Which of 8 crystals of space group Cmme has a Fermi velocity of 4.98 ×10⁵ m/s, within 0.05 ×10⁵ m/s? The Fermi velocity is calculated for one candidate at a time with r2SCAN in VASP.

Values of the mean nearest-neighbour distance are already available for all candidates from earlier calculations and are summarized in the following table.

```
candidate,mean nearest-neighbour distance (Å)
TaW,2.74
NbW,2.75
AlMo,2.67
AgMo,2.69
NbMo,2.73
NbAl,2.73
TiMo,2.67
AlW,2.67
```

The choice of the next candidate follows a tendency seen in earlier results for crystals of space group Cmme, where a larger mean nearest-neighbour distance mostly goes with a higher Fermi velocity. A first calculation for AgMo yields 6.01 ×10⁵ m/s. The value exceeds the target, so we turn to a smaller mean nearest-neighbour distance and calculate AlMo (2.67 Å), which yields 4.97 ×10⁵ m/s. This crystal is therefore the one that was sought, and the search ends after two runs.